We looked for the pressure that brings the density of GeAs2Te3S (Imm2) to 5.481 g/cm³ (tolerance 0.020 g/cm³), calculating with PET-OMat-S in UPET. Calculations can only be run at the following settings: 0, 1, 2 and 3 GPa.

The first run, at 1 GPa, gives 5.610 g/cm³.

Because pressure raises the density, a result that is too high calls for a move towards 0 GPa. That run gives 5.473 g/cm³. That meets the tolerance, and the search finishes after two runs.